The aim is to find the shear strain between [0001] and [11-20] at which NaLiNb2O6 (R3) has an effective electron mass of 1.05 mₑ, within 0.02 mₑ. The effective electron mass is calculated with PBEsol in VASP 6.6.1. Calculations are available only at 0, +0.75, +1.5 and +2.25 %.

We start at 0 %, which gives 1.44 mₑ. With the extreme setting already giving too high a value, only settings in one direction are left to test. Next is +1.5 %, with a result of 1.16 mₑ.

Drawing a straight line through the last two results gives about +2.09 % for the target. We use +2.25 %, the nearest available setting, and obtain 1.06 mₑ. This run is within the tolerance, and the search concludes after three runs.